The search covers 10 crystals that contain chromium, looking for a longitudinal speed of sound of 6.300 km/s within 0.100 km/s. I calculated the longitudinal speed of sound for one candidate at a time, with PET-OMat-S in UPET. We already have the mean nearest-neighbour distance of each candidate from previous calculations. They are:

| candidate | mean nearest-neighbour distance (Å) |
|---|---|
| Cr2CoPd (P4/mmm) | 2.51 |
| Ti2VCr2N5 (Cm) | 2.01 |
| ZrCr4Mo3N8 (Cm) | 2.07 |
| HfCrCN (R3m) | 2.16 |
| Zr4NbCrN6 (P-3m1) | 2.23 |
| Nb5Cr4W (P4/mmm) | 2.71 |
| VCrAs2 (P-3m1) | 2.51 |
| TaCr2WP4 (Amm2) | 2.38 |
| TaCrMo4N6 (P3m1) | 2.15 |
| MnCrFe8Si2B4 (I4/m) | 2.11 |

For crystals that contain chromium, earlier results suggest a trend: the mean nearest-neighbour distance and the longitudinal speed of sound tend to move in opposite directions, so those with a larger mean nearest-neighbour distance mostly have a lower longitudinal speed of sound. This guides which one to pick. Starting with Nb5Cr4W, the calculated longitudinal speed of sound is 5.307 km/s. The value is too low. Going to a smaller mean nearest-neighbour distance leads to Cr2CoPd at 2.51 Å, which gives 6.025 km/s. A linear estimate from the last two runs gives a mean nearest-neighbour distance of roughly 2.43 Å. The nearest crystal still available is TaCr2WP4 (2.38 Å), with a result of 6.243 km/s. This crystal is the answer, since its result is within the tolerance of the target.